## Selection of crystals that contain oxygen by volume per atom

Among 9 crystals that contain oxygen, one is sought whose volume per atom equals 16.86 Å³, to within 0.20 Å³. Candidates are calculated one after another with PBEsol, using VASP. The candidates and their known values of the mean atomic mass are presented in the following table.

| candidate | mean atomic mass (u) |
|---|---|
| HfNbPb2O6 (P4/mmm) | 78.2 |
| Ho2SeO2 (P-3m1) | 88.2 |
| CrTeO6 (P4/mmm) | 34.4 |
| SrMnInO4 (I4mm) | 45.9 |
| BaCu2O2 (I4_1/amd) | 59.3 |
| Zn3Cd2O5 (Cm) | 50.1 |
| Ta2NbVO10 (Cm) | 47.6 |
| Sr4Ta2AlGaO12 (P4/m) | 50.1 |
| LaNdCrO4 (I4mm) | 57.0 |

The choice of candidates rests on earlier findings for crystals that contain oxygen, according to which their mean atomic masses and volumes per atom mostly increase together. Starting with BaCu2O2, the calculated volume per atom amounts to 16.30 Å³. Because this value is below the target, the next calculation concerns HfNbPb2O6, whose mean atomic mass is higher, at 78.2 u. It returns 13.52 Å³. The calculation for HfNbPb2O6 departs from the target rather than approaching it. This indicates that other factors besides the mean atomic mass play a part. The search goes on. Since the value falls short of the target, the search turns to a crystal with a higher mean atomic mass, namely Ho2SeO2 (88.2 u). The result is 16.76 Å³. The value lies within the tolerance of the target, and the crystal sought has been identified after three runs.